Finding a crystal with a set ionisation energy among sheets that contain silicon

Which of 8 sheets that contain silicon has an ionisation energy of 5.185 eV, within 0.060 eV? To answer this, the ionisation energy was calculated one candidate at a time using r2SCAN+D3(BJ) in the unnamed plane-wave code.

The table below gives the band gap for each candidate, taken from earlier calculations.

| candidate | form | band gap (eV) |
|---|---|---|
| Al2Si4O11 | 2 layers | 5.051 |
| SiS | single layer | 0.497 |
| SiSbTe3 | 2 layers | 1.057 |
| YSiTe3 | 2 layers | 1.221 |
| SiBiTe3 | 3 layers | 1.267 |
| ScSiSe3 | 4 layers | 1.500 |
| SiTe2 | single layer | 1.706 |
| SiS2 | parallel, S over a deeper S | 1.753 |

The choice of candidates was guided by earlier results for sheets that contain silicon, which show that those with a larger band gap mostly have a higher ionisation energy as well.

The first calculation was done for YSiTe3, and the result is 5.916 eV.

Because the last result is too high, SiS was taken next, as its band gap of 0.497 eV is smaller, and the calculation gives 5.160 eV.

This meets the target of 5.185 eV within the tolerance, so the search ends with this crystal after two runs.